## Which of the crystals that contain tungsten has the desired formation energy

The target is a formation energy of -0.8989 eV/atom, with a tolerance of 0.0400 eV/atom, and the candidates are 13 crystals that contain tungsten. Their formation energy is calculated one by one with rev-vdW-DF2 in VASP.

The following table collects the mean nearest-neighbour distance of every candidate, taken from earlier calculations.

```json
[
  {"candidate": "NbWSe2S2", "structure": "P3m1", "mean nearest-neighbour distance (Å)": 2.493},
  {"candidate": "TiWTe4", "structure": "P-6m2", "mean nearest-neighbour distance (Å)": 2.758},
  {"candidate": "WMoTe2Se2", "structure": "Cm", "mean nearest-neighbour distance (Å)": 2.605},
  {"candidate": "WMoSe4", "structure": "Pmma", "mean nearest-neighbour distance (Å)": 2.542},
  {"candidate": "Zr2WSnS8", "structure": "P3m1", "mean nearest-neighbour distance (Å)": 2.535},
  {"candidate": "WP2", "structure": "I4/mmm", "mean nearest-neighbour distance (Å)": 2.620},
  {"candidate": "WSiSb2O8", "structure": "Pm", "mean nearest-neighbour distance (Å)": 1.774},
  {"candidate": "ZrWS4", "structure": "P2/m", "mean nearest-neighbour distance (Å)": 2.462},
  {"candidate": "NbW3S8", "structure": "Imm2", "mean nearest-neighbour distance (Å)": 2.422},
  {"candidate": "WSnSe4", "structure": "P3m1", "mean nearest-neighbour distance (Å)": 2.641},
  {"candidate": "Zr2V3W4Mo", "structure": "Cmm2", "mean nearest-neighbour distance (Å)": 2.619},
  {"candidate": "WSnSeS3", "structure": "P3m1", "mean nearest-neighbour distance (Å)": 2.523},
  {"candidate": "WSnS4", "structure": "P-6m2", "mean nearest-neighbour distance (Å)": 2.511}
]
```

For crystals that contain tungsten, it is known from earlier results that the mean nearest-neighbour distance and the formation energy mostly rise together: those with a larger mean nearest-neighbour distance tend to have a higher formation energy. This served as a guide in choosing.

1. For TiWTe4, the first candidate, the formation energy is -0.3159 eV/atom.
2. As this is above the target, the next candidate is WSnS4, whose mean nearest-neighbour distance of 2.511 Å is smaller. Its calculation yields -0.4884 eV/atom.
3. With the result too high, NbW3S8 is chosen next for its smaller mean nearest-neighbour distance of 2.422 Å. It gives -1.0252 eV/atom.
4. The last two results define a straight line that reaches the target at a mean nearest-neighbour distance of about 2.443 Å. Of the candidates not yet calculated, ZrWS4 (2.462 Å) is closest, and its result is -1.1218 eV/atom.
5. For ZrWS4, the value moved away from the target rather than towards it. The mean nearest-neighbour distance therefore does not determine the outcome on its own, and the search goes on. With the result too low, NbWSe2S2 is chosen next for its larger mean nearest-neighbour distance of 2.493 Å. It gives -0.8848 eV/atom.

The result agrees with the target of -0.8989 eV/atom within the tolerance, and the search among the crystals ends here.